Using PBEsol in VASP, I searched for the pressure that brings the density of AlP (wurtzite) to 2.401 g/cm³, within 0.010 g/cm³. The settings are limited to 0, 2, 4 and 8 GPa, so any run has to use one of them.

I began with a run at 0 GPa and got 2.351 g/cm³. The value so far is too low. Since pressure raises the density, I moved to 2 GPa, which gave 2.403 g/cm³. Since this lies within the tolerance, no further runs were needed. The search took two runs in total.